Target: a minimum direct gap of 4.60 eV (tolerance 0.02 eV) for Li2HCl (R-3m), adjusted through the thickness of a film with (11-20) faces. Method: HSE06@PBE, GPAW. Atomic positions and cell parameters were taken from earlier relaxations with PBEsol. Within this data set, the setting takes the values 5, 8.3, 11.6 and 15 Å only.

At 15 Å, the first calculation yields 4.87 eV. A value that is too high at the very end of the range leaves only the settings on one side to be tried, and the search accordingly moved to 11.6 Å, where the result was 4.76 eV. The last step went in the right direction but not far enough, so the next run was made further on, at 8.3 Å. It gives 4.60 eV. With this result inside the tolerance, the search is complete. It required three runs.